Our task is to find the biaxial strain in the (001) plane that brings the band gap of AlInAsP (Pmm2) to 1.735 eV, within 0.007 eV. Each trial is a calculation with HSE06@PBE, run in GPAW. A different method, PBEsol, was used to relax the structures first. The available settings are limited to -1.5, -1, -0.5 and 0 %. Other settings cannot be computed.

A first calculation at −1.5 % gives 1.646 eV. The opening run, at one extreme of the settings, fell short of the target. Because of this, only settings on one side are left. We try −1 % next and obtain 1.692 eV. From the last two points, a straight line predicts the target at roughly −0.53 %. At −0.5 %, the nearest available setting, we get 1.738 eV. That is close enough to 1.735 eV, and we can stop here.